Which of 10 crystals that contain bismuth has a formation energy of -2.3566 eV/atom, within 0.0200 eV/atom? We calculate the formation energy for one candidate at a time, with r2SCAN+rVV10 in VASP. We already know the volume per atom of every candidate from earlier calculations. Here they are.

| candidate | volume per atom (Å³) |
|---|---|
| ScGe2BiS5 (R3m) | 22.756 |
| GeBi2Se4 (I-4m2) | 27.258 |
| GeBi2Te4 (R3m) | 32.696 |
| Ni2Bi2Se3S3 (R3) | 21.873 |
| Bi2Se3 (R-3m) | 29.060 |
| GeBi3SbS7 (P3m1) | 24.644 |
| SnBiSbTe4 (C2/m) | 33.452 |
| AlBiO3 (cubic perovskite) | 10.479 |
| BiSb3Te2Se4 (Cm) | 29.542 |
| KBi2 (cubic Laves) | 35.609 |

The choice follows a trend from earlier results for crystals that contain bismuth: a larger volume per atom mostly comes with a higher formation energy.

Candidate one is GeBi3SbS7. The calculation gives -0.3858 eV/atom.

The result lies above the target. The next candidate needs a smaller volume per atom. We take Ni2Bi2Se3S3 (21.873 Å³) and get -0.2843 eV/atom.

Here the guide does not hold. Ni2Bi2Se3S3 moves away from the target, so the volume per atom is not the whole story. We go on. We need a lower value, so we move to a smaller volume per atom. AlBiO3 has 10.479 Å³ and gives -2.3515 eV/atom.

This is within the tolerance of the target, and the search stops after three runs.